**Identification of a crystal with a target mean nearest-neighbour distance among crystals of three elements**

A crystal with a mean nearest-neighbour distance of 2.538 Å, within 0.030 Å, was searched for among 12 crystals of three elements. To this end, the mean nearest-neighbour distance was computed with UPET, using PET-OMat-S, for one candidate at a time. For each candidate, the mean atomic mass is already known and is given in the table below.

```json
[
  {"candidate": "ZrVF6", "structure": "Fm-3m", "mean atomic mass (u)": 32.02},
  {"candidate": "Fe5Co4Pd", "structure": "P4/m", "mean atomic mass (u)": 62.14},
  {"candidate": "SrSnO3", "structure": "Imma", "mean atomic mass (u)": 50.87},
  {"candidate": "AlIn3As4", "structure": "Pm", "mean atomic mass (u)": 83.89},
  {"candidate": "TaW2Mo", "structure": "P4/mmm", "mean atomic mass (u)": 161.15},
  {"candidate": "EuAlGa3", "structure": "I4mm", "mean atomic mass (u)": 77.62},
  {"candidate": "Ta4FeS8", "structure": "F-43m", "mean atomic mass (u)": 79.70},
  {"candidate": "AgAu4Sb", "structure": "P-6m2", "mean atomic mass (u)": 169.59},
  {"candidate": "Fe2Pd5Pt", "structure": "P4/mmm", "mean atomic mass (u)": 104.86},
  {"candidate": "MoSe2O9", "structure": "Cmmm", "mean atomic mass (u)": 33.16},
  {"candidate": "Sc3TlB", "structure": "Pm-3m", "mean atomic mass (u)": 70.01},
  {"candidate": "Hg2GeSe4", "structure": "I-4", "mean atomic mass (u)": 112.81}
]
```

Among crystals of three elements, a higher mean atomic mass has been found in earlier results to go mostly with a larger mean nearest-neighbour distance, and the selection was guided accordingly.

1. For Fe2Pd5Pt, the first candidate, the mean nearest-neighbour distance was calculated as 2.744 Å.
2. The result lay above the target. Accordingly, a candidate with a lower mean atomic mass was selected, namely EuAlGa3 (77.62 u), which gave 2.726 Å.
3. Since the value exceeded the target, SrSnO3, with a lower mean atomic mass of 50.87 u, was calculated next, yielding 2.173 Å.
4. Fitting a straight line to the last two results pointed to a mean atomic mass of about 68.53 u. Next was Sc3TlB, with 70.01 u, the nearest available. Result: 2.540 Å.

With this value, the crystal sought was found, and no further candidates were examined.